We look for the shear strain between [100] and [010] at which TiMo7 (P2/m) has a mean nearest-neighbour distance of 2.724 Å, within 0.002 Å, and run PBE calculations in VASP to find it. The workflow accepts only 0, +1.8, +3.6 and +5.4 % as settings, so the answer has to come from this list.

Our first run uses +1.8 % and returns 2.717 Å.

This is too low, and one run does not show which way to go, so we try +3.6 % next. It gives 2.705 Å.

The linear estimate from the last two runs points to about +0.7 %, so we run the nearest setting, 0 %, and get 2.723 Å.

The result falls within the tolerance, and we stop after three runs.